Calculations with PBE in GPAW are used to find the biaxial strain in the (0001) plane for which SiGe2Pb (P3m1) attains a volume per atom of 26.5 Å³, to within 0.1 Å³. The settings considered here are restricted to -1.5, -0.75, 0, +0.75 and +1.5 %.

The search is begun at 0 %, where 27.1 Å³ is found.

It is known that stretching a crystal usually gives it more volume. With the current value too high, the calculation was therefore repeated at −0.75 %, which yielded 26.8 Å³.

A linear estimate from the last two runs places the target near −1.50 %. The closest setting available is −1.5 %, and it yields 26.5 Å³.

The result is therefore sufficiently close to the target of 26.5 Å³, and no further runs were needed.

The following table gathers every run reported here, in order of execution.

```
strain (%)  volume per atom (Å³)
0                           27.1
−0.75                       26.8
−1.5                        26.5
```